The target is a band gap of 4.34 eV for Tl6SiGeF14 (Cmmm), to within 0.02 eV. Runs with HSE06@PBE in GPAW at different values of the pressure are used to locate it. These calculations start from structures that had previously been relaxed with r2SCAN. The available settings for this search are 0, 1.5, 3, 4.5 and 6 GPa, so the answer has to be taken from these alone.

We begin at 0 GPa, which yields 4.66 eV.

Since the value from the first run is too high and that run already used the end of the range, every remaining candidate lies on one side. The next candidate, 3 GPa, gives 4.48 eV.

From a straight line through the latest two values, the target falls at roughly 5.3 GPa. Running the nearest setting, 6 GPa, gives 4.34 eV.

This lies within the tolerance, which completes the search.